Calculations with PBEsol, performed in VASP, are used to find the biaxial strain in the (0001) plane that brings the band gap of Sc3In2N5 (R-3m) to 0.62 eV within 0.01 eV. Only the settings -1.6, -0.8, 0, +0.8 and +1.6 % could be sampled in the runs.

A first run at -0.8 % gives 0.53 eV.

This value is too low. Since a single run does not show in which direction the setting must be changed, a second calculation is performed at -1.6 %, which gives 0.46 eV.

The straight line through the two latest values crosses the target at roughly +0.23 %. Accordingly, 0 % is chosen as the nearest available setting, and 0.60 eV is obtained.

Although the last step was in the correct direction, it was too small. A run at +0.8 %, further along, yields 0.66 eV.

The target of 0.62 eV lies between the results for 0 % and +0.8 %, which are neighbouring settings, but neither result is within the tolerance. The closest is 0 %, with 0.60 eV. Linear interpolation between the two results reaches the target at about +0.27 %.